The task: find the biaxial strain in the (001) plane that gives ZrHfO4 (P-4m2) a volume per atom of 12.12 Å³, within 0.03 Å³. We use PBE in Quantum ESPRESSO. Only the settings 0, +1.2, +2.4 and +3.6 % are available for a run, and the search stays within them.

The first run, at 0 %, gives 11.44 Å³.

So far the value is too low. We know that stretching a crystal usually gives it more volume. This points to +2.4 % as the next setting, and it yields 11.89 Å³.

Drawing a straight line through the last two results, we expect the target at about +3.6 %. The closest setting we can use is +3.6 %, which yields 12.13 Å³.

That is close enough to the target of 12.12 Å³, and the search ends here.